Finding the shear strain between [0001] and [11-20] that gives InTlS2 (R-3m) a target mean nearest-neighbour distance

The goal is a mean nearest-neighbour distance of 2.7160 Å, within 0.0040 Å, for InTlS2 (R-3m), and the setting we vary is the shear strain between [0001] and [11-20]. All runs use PBEsol in VASP. Only the settings 0, +2.25, +4.5 and +6.75 % are available for runs, so the search is limited to these.

Starting from 0 %, the result is 2.7689 Å. Since the extreme setting we began with gave a value that was too high, the search could only proceed in one direction. Running +2.25 % next gave 2.7487 Å. From a straight line through the previous two points, the target should lie at roughly +5.9 %. Running at the nearest setting, +6.75 %, gives 2.7076 Å. Because the runs at +2.25 % and +6.75 % lie on either side of the target, we run at +4.5 % next and obtain 2.7283 Å. Between the neighbouring settings +4.5 % and +6.75 % the result passes the target of 2.7160 Å, yet neither of them lands within the tolerance. The closest we can get is +6.75 %, which gives 2.7076 Å. A linear estimate between the two places the target at about +5.8 %.